A minimum direct gap of 0.500 eV, with a tolerance of 0.050 eV, is to be found among 11 crystals that contain iron. Each candidate is calculated separately with r2SCAN in VASP 6.6.1. Prior to these calculations, the geometries were relaxed using another method, PBE.

The known values of mean atomic mass for all candidates are given in the following table.

```
candidate,structure,mean atomic mass (u)
YFeO3,R-3c,38.55
FeSbAs,Pmn2_1,84.18
RbFeTe2,C2/c,99.13
FeSi,P2_13,41.97
ZrFe2PbO6,R3,50.61
Fe6TeSe5,R32,71.46
SrZrFe2O6,R32,38.65
FeAs2,Pnnm,68.56
CsFeS2,Immm,63.22
NbAlFe2,Heusler,57.89
FeS2,Pnnm,39.99
```

For crystals that contain iron, earlier results show that a higher mean atomic mass mostly goes with a smaller minimum direct gap. This was used to guide the choice. The search begins with NbAlFe2. Its minimum direct gap comes out as 0.664 eV. As the result is above the target, FeAs2 was chosen next for its higher mean atomic mass (68.56 u). This gives 0.655 eV. Too high a value is obtained, so the search moves to a higher mean atomic mass. Fe6TeSe5, at 71.46 u, gives 0.667 eV. Against expectation from mean atomic mass, the result for Fe6TeSe5 is further off. Thus mean atomic mass is not all that counts, and the search proceeds. To bring the result down, FeSbAs was tried, having a higher mean atomic mass of 84.18 u. It gives 0.502 eV. This crystal meets the tolerance and is the one that was looked for.